The task is to find the biaxial strain in the (11-20) plane at which GeTe (R3m) has a volume per atom of 26.4 Å³, within 0.1 Å³. Calculations with PBEsol in GPAW 26.7.0 provide the answer. For this task, you pick your runs from -1.6, -0.8, 0, +0.8 and +1.6 % and from nothing else.

A first calculation at 0 % gives 26.0 Å³. So far the result is too low. We know that stretching a crystal usually gives it more volume. This tells us which side to search, and the next run uses +0.8 %, which gives 26.4 Å³. That meets the target within the tolerance. The search ends here, after two runs.